# Screening crystals of space group P6/mmm by mean nearest-neighbour distance

Using r2SCAN in VASP 6.6.1, I calculated the mean nearest-neighbour distance for one candidate at a time, to find which of 14 crystals of space group P6/mmm reaches 2.082 Å within 0.050 Å. For all candidates the mean atomic mass was already available, as follows:

<table>
<tr><th>candidate</th><th>mean atomic mass (u)</th></tr>
<tr><td>LaYGe4</td><td>86.39</td></tr>
<tr><td>TaC2</td><td>68.32</td></tr>
<tr><td>ZrB2</td><td>37.61</td></tr>
<tr><td>Hg</td><td>200.59</td></tr>
<tr><td>TaSi2</td><td>79.04</td></tr>
<tr><td>TlAs2</td><td>118.07</td></tr>
<tr><td>ScCo3B2</td><td>40.56</td></tr>
<tr><td>AgBi2</td><td>175.28</td></tr>
<tr><td>YRu3Si2</td><td>74.71</td></tr>
<tr><td>FeSb</td><td>88.80</td></tr>
<tr><td>CrB2</td><td>24.54</td></tr>
<tr><td>In2Tl</td><td>144.67</td></tr>
<tr><td>ScC2</td><td>22.99</td></tr>
<tr><td>LiZnC12</td><td>15.46</td></tr>
</table>

Among crystals of space group P6/mmm, a higher mean atomic mass has mostly gone together with a larger mean nearest-neighbour distance in earlier results, and this guided the search.

The first candidate was LiZnC12, for which the mean nearest-neighbour distance came out as 1.654 Å.

To bring the value up, the next crystal needed a higher mean atomic mass. I took TaC2, with 68.32 u, and the result was 2.052 Å.

This crystal is therefore the one sought, found after two runs.